**Finding the thickness of a film with (110) faces that gives AlN (zinc blende) the wanted mean nearest-neighbour distance**

The aim here is to find the thickness of a film with (110) faces at which AlN (zinc blende) has a mean nearest-neighbour distance of 1.849 Å, within 0.002 Å. The calculations use PBEsol in Quantum ESPRESSO. Keep in mind that results exist only at 6.2, 7.7, 9.3 and 10.8 Å.

The search begins at 10.8 Å, with a result of 1.856 Å.

An extreme setting was tried first. The value there is too high. Only one direction is left open. Setting 9.3 Å is run next. It yields 1.848 Å.

It is within the tolerance, so the search is done after two runs.